The aim is the pressure that brings the minimum direct gap of Se (P3_221) to 0.350 eV, within 0.010 eV. Calculations with PBE+D3(BJ) in the unnamed code answer this. Calculations are available only at 0, 0.5, 1 and 1.5 GPa.

The calculation at 1.5 GPa comes first and gives 0.324 eV. With the first run at an end of the range and its value too low, the remaining candidates all lie on one side. 0.5 GPa comes next and yields 0.450 eV. Between 0.5 GPa and 1.5 GPa the result must pass the target, so we run at 1 GPa in between, obtaining 0.389 eV. No setting meets the tolerance. The target 0.350 eV lies between the results for the neighbouring settings 1 GPa and 1.5 GPa, and neither is close enough. The closest is 1.5 GPa, with 0.324 eV. Linear interpolation reaches the target at about 1.30 GPa.